### Selection among crystals with the rock-salt structure by maximum zone-centre phonon frequency without LO shift

Among 14 crystals with the rock-salt structure we look for a crystal whose maximum zone-centre phonon frequency without LO shift is 670 cm⁻¹ to within 20 cm⁻¹. Each candidate is calculated separately with PBE, using VASP. Values of mean nearest-neighbour distance, known from earlier calculations, are as follows for each candidate.

\begin{tabular}{lr}
\hline
candidate & mean nearest-neighbour distance (Å) \\
\hline
ZrS & 2.6140 \\
SrS & 3.0308 \\
SnAs & 2.9027 \\
CoH & 1.8499 \\
GaAs & 2.6973 \\
CdSe & 2.8715 \\
SiGe & 2.6179 \\
LaSb & 3.2728 \\
TbN & 2.4543 \\
CsCl & 3.5378 \\
SiPb & 2.9316 \\
LaBi & 3.3279 \\
CrC & 2.0320 \\
TiN & 2.1245 \\
\hline
\end{tabular}

For crystals with the rock-salt structure, earlier results suggest that a larger mean nearest-neighbour distance usually comes with a lower maximum zone-centre phonon frequency without LO shift, so the choice follows that trend.

1. The search begins with TiN, and the result is 506 cm⁻¹.
2. Since the value falls short of the target, we turn to a crystal with a smaller mean nearest-neighbour distance, CoH (1.8499 Å). Its result is 680 cm⁻¹.

Its result lies within the tolerance, so this is the crystal that was looked for.